**On the biaxial strain in the (010) plane required for a prescribed volume per atom of Ga3InO6 (Cm)**

We determine the biaxial strain in the (010) plane at which the volume per atom of Ga3InO6 (Cm) reaches 12.2 Å³ to within 0.1 Å³, using PBE calculations performed with VASP. The available runs are restricted to settings of 0, +1.5, +3 and +4.5 %.

The first run, at 0 %, gives 11.9 Å³. The value obtained so far is too low. Since stretching a crystal usually gives it more volume, the next run used +3 %, which gave 12.4 Å³. From a linear estimate through the last two points, the target is expected near +1.8 %. We therefore run at +1.5 %, the closest available setting, and obtain 12.2 Å³. With this result inside the tolerance, the search is complete after three runs in total.